## What strain along [010] under uniaxial stress gives MgZn2O3 (Cm) the uniaxial stress we are after

The question was at which strain along [010] under uniaxial stress the uniaxial stress of MgZn2O3 (Cm) reaches 1.1 GPa, to within 0.2 GPa. I've tried to answer it with MACE-MPA-0 calculations in MACE. The calculations can only be run at -2, -1, +1 and +2 %.

I started at −2 %, which gave −2.6 GPa.

Because more stretching needs more tensile stress, a value that is too low tells you which side of the range to search. I therefore went to +1 % and got 1.2 GPa.

That falls within the tolerance, so no further runs were needed.